Sought is a crystal among 8 crystals that contain aluminium whose isotopically pure lattice thermal conductivity at 300 K is 53 W/(m K) (within 2 W/(m K)). Candidates are calculated one after the other with PET-OMat-S+D3(BJ), using UPET.

Values of transverse speed of sound, known for each candidate from previous calculations, are summarised in the following table.

| candidate | transverse speed of sound (km/s) |
|---|---|
| Al3As2P (P3m1) | 3.53 |
| AlGaIn2As4 (P-4m2) | 2.42 |
| Al2InAsP2 (I-4m2) | 3.17 |
| Al2AsP (P3m1) | 3.69 |
| Al2InAsP2 (Imm2) | 3.19 |
| AlN (NiAs type) | 6.84 |
| AlN (zinc blende) | 6.24 |
| AlN (rock salt) | 7.15 |

For crystals that contain aluminium, earlier results indicate that the isotopically pure lattice thermal conductivity at 300 K is mostly higher when the transverse speed of sound is higher. This trend was applied when selecting candidates. The first candidate is Al2InAsP2 (Imm2), for which 23 W/(m K) is obtained. The result is below the target. Al2AsP, whose transverse speed of sound is higher (3.69 km/s), is calculated next, and 48 W/(m K) is obtained. With the result below the target, AlN (NiAs type) is calculated next, as its transverse speed of sound of 6.84 km/s is higher. This yields 52 W/(m K). The target of 53 W/(m K) is met within the tolerance, so this crystal is the one that was looked for.